Target: a Fermi velocity of 4.62 ×10⁵ m/s, within 0.07 ×10⁵ m/s. Candidates: 15 crystals that contain iron. Method: r2SCAN in Quantum ESPRESSO, one calculation per candidate. The structures used here had been relaxed beforehand with a different method, PBEsol. The table below gives the known mean atomic mass of each candidate.

| candidate | structure | mean atomic mass (u) |
|---|---|---|
| MnFe2Si | Heusler | 48.7 |
| FeMo | Cmme | 75.9 |
| FeNi | CsCl type | 57.3 |
| FeNi2 | CdI2 type | 57.7 |
| FeNiPdPt | Pmmm | 104.0 |
| VFeC | P3m1 | 39.6 |
| FePtB2 | Amm2 | 68.1 |
| FeCoNiPt | Pmmm | 92.1 |
| Fe2NiPt | Pmmm | 91.4 |
| FeSi | NiAs type | 42.0 |
| Fe2NiPt | P4/mmm | 91.4 |
| FeNiB2 | Amm2 | 34.0 |
| FeN | zinc blende | 34.9 |
| Fe2PdPt | I4/mmm | 103.3 |
| Mn2FeCo | Immm | 56.2 |

Among crystals that contain iron, a higher mean atomic mass has mostly gone with a higher Fermi velocity in earlier results. That is used here to pick candidates.

Candidate one is FeNi2, and it gives 4.15 ×10⁵ m/s. That is too low, so a crystal with a higher mean atomic mass is next: FeMo, whose mean atomic mass is 75.9 u. It gives 4.61 ×10⁵ m/s. This crystal fits the target, and the search ends here.